The goal is the biaxial strain in the (111) plane that brings the strain normal to the plane of SrH2 (fluorite) to 0.7 %, within 0.1 %. We calculate with rSCAN in GPAW. For this question, the data set offers runs at -2.4, -1.2, +1.2 and +2.4 % and nowhere else.

At +2.4 %, the first calculation yields −1.3 %. The value so far is too low. Since a crystal that is stretched in a plane usually gets thinner across it, the search moves to +1.2 %, which gives −0.7 %.

Drawing a straight line through the last two results, we expect the target at about −1.6 %. The run at −1.2 %, the nearest option, yields 0.7 %. With this result inside the tolerance, the search is complete.